### Co3IrSi4 (R3): reaching a target mean nearest-neighbour distance by varying the shear strain between [0001] and [1-100]

Search for Co3IrSi4 (R3): at what shear strain between [0001] and [1-100] is the mean nearest-neighbour distance equal to 2.3377 Å, within 0.0008 Å? Each run is a PBE calculation in VASP. Runs are available only at 0, +1.5, +3 and +4.5 %.

At 0 %, the first run gives 2.3447 Å.

The first run used the setting at the end of the range, and its value was too high. Only settings on one side remain. The next run uses +3 % and gives 2.3374 Å.

This is within the tolerance. The search ends.

Interpolating between the runs gives about +2.88 % for exactly 2.3377 Å.